Finding a crystal with a given minimum direct gap among crystals that contain niobium

We look for a crystal among 10 crystals that contain niobium whose minimum direct gap is 0.51 eV, to within 0.10 eV. Candidates are calculated one by one with WC in ABINIT. The atomic positions and cell shapes were taken from a prior relaxation with PBE.

Each candidate's mean atomic mass is known in advance and appears in the table below.

```
candidate           mean atomic mass (u)
LiNbO3 (R-3c)                      29.57
LiNbSe3 (R3c)                      67.35
Sr2NbAlO6 (P4/mmm)                 39.11
NaNbSe2 (P6_3/mmc)                 68.46
LiNbS3 (R3c)                       39.21
NaNbO2 (P6_3/mmc)                  36.97
YTaNbAlO8 (P2)                     43.14
LiNbO3 (R3c)                       29.57
NaNbS2 (P6_3/mmc)                  45.00
NbGaO4 (Cmmm)                      37.77
```

For crystals that contain niobium, earlier results suggest that a higher mean atomic mass usually comes with a smaller minimum direct gap, and the search follows this.

Starting with LiNbO3 (R-3c), we obtain 2.59 eV. The result lies above the target, so the search moves to a higher mean atomic mass. LiNbSe3, at 67.35 u, gives 0.51 eV. This is the crystal we were looking for, and the search ends here.